Among 8 crystals of space group P-3m1, we search for one whose minimum direct gap equals 1.7 eV to within 0.1 eV. Each candidate is calculated in turn with r2SCAN+rVV10 in the unnamed plane-wave code.

The known mean atomic mass of each candidate is shown below.

| candidate | mean atomic mass (u) |
|---|---|
| Sr3MgNb2O9 | 41.13 |
| Zr2Hf3Se10 | 100.51 |
| TiSnS4 | 49.14 |
| Ge2As2Te5 | 103.68 |
| W2SeS3 | 90.47 |
| AlBN2 | 16.45 |
| ZrSnS4 | 56.36 |
| Ti3SnPb2O9 | 54.71 |

Earlier results give a useful pointer here: among crystals of space group P-3m1, those with a higher mean atomic mass tend, in most cases, to have a smaller minimum direct gap.

Starting with Ge2As2Te5, we obtain a minimum direct gap of 0.4 eV.

This is too low, so a crystal with a lower mean atomic mass is chosen next: ZrSnS4, with a mean atomic mass of 56.36 u. It gives 1.9 eV.

Since the value is too high, we move to a crystal with a higher mean atomic mass, namely W2SeS3 at 90.47 u. Its result is 1.7 eV.

Since this result falls within the tolerance, this is the crystal that was sought, found after three runs.